## Screening crystals that contain cadmium by volume per atom

To find a crystal with a volume per atom of 21.113 Å³, within 0.600 Å³, among 10 crystals that contain cadmium, we calculate the volume per atom of the candidates one by one, with PBEsol in VASP 6.6.1. We already know the mean atomic mass of all candidates, as follows.

\begin{tabular}{lr}
\hline
candidate & mean atomic mass (u) \\
\hline
Ga2Cd4O7 (P6\_3/mmc) & 54 \\
Zn2CdSnO4 (P3m1) & 53 \\
Mg2ZnCd2Ni (F222) & 66 \\
Cd4TeSeS2 (I-42m) & 90 \\
Al2CdTe4 (I-4) & 97 \\
CdPt3 (Cu3Au type) & 174 \\
MgSc4CdSe8 (F-43m) & 68 \\
MgZnCd2S2O2 (Amm2) & 51 \\
Cd2Ag2AsPO8 (Amm2) & 48 \\
Cd2HgS3 (Cmc2\_1) & 87 \\
\hline
\end{tabular}

Earlier results for crystals that contain cadmium show that those with a higher mean atomic mass mostly have a larger volume per atom, and this guides the choice.

First we calculate Al2CdTe4 and obtain 31.741 Å³.

We are above the target, so we move to a lower mean atomic mass and take Cd2Ag2AsPO8 (48 u). The result is 12.877 Å³.

A straight line through the last two results puts the target at a mean atomic mass of about 69 u. Of the remaining candidates, MgSc4CdSe8 comes nearest (68 u), and it gives 24.705 Å³.

Treating the last two results as lying on a straight line, we expect the target near a mean atomic mass of 62 u. We take Mg2ZnCd2Ni, whose mean atomic mass of 66 u is closest, and get 17.509 Å³.

The search closes here without finding the crystal. From what we have computed, and from the rule that steered us, its mean atomic mass ought to lie between 66 u and 68 u. There is, however, no remaining candidate in that range. Of everything tried, MgSc4CdSe8 came closest, with 24.705 Å³.